## Finding the biaxial strain in the (0001) plane that gives WSe2 (P6_3/mmc) a set volume per atom

At which biaxial strain in the (0001) plane does the volume per atom of WSe2 (P6_3/mmc) come to 18.70 Å³? We accept results within 0.06 Å³. The calculations use PBE+D3(BJ) in the unnamed plane-wave code. Only the following settings are possible for the runs: -3.6, -2.4, -1.2 and 0 %.

The first run is at -1.2 %. It gives 19.46 Å³.

The value so far is too high. We know that stretching a crystal usually gives it more volume. So the next run used -2.4 %. It gave 19.08 Å³.

A linear estimate from the last two runs gives about -3.6 %. The closest setting we have is -3.6 %. The run there gives 18.71 Å³.

So the target of 18.70 Å³ is met within the tolerance. It took three runs.